At which pressure does the maximum zone-centre phonon frequency without LO shift of ZrTiS4 (P-3m1) come to 382.43 cm⁻¹, to within 0.50 cm⁻¹? Calculations with r2SCAN+D3(BJ) in VASP are used to find out. Permitted settings for the runs: 0, 0.5, 1, 1.5 and 2 GPa.

The first run, at 0 GPa, gives 375.63 cm⁻¹. Run 1 was made at an extreme setting. Its result falls short of the target, which leaves the settings on one side as the only candidates. 1 GPa follows and yields 380.40 cm⁻¹. A linear estimate from the last two points puts the target near 1.43 GPa. The run at 1.5 GPa, the closest available setting, gives 382.71 cm⁻¹. This meets the target of 382.43 cm⁻¹ within the tolerance, and the search stops here.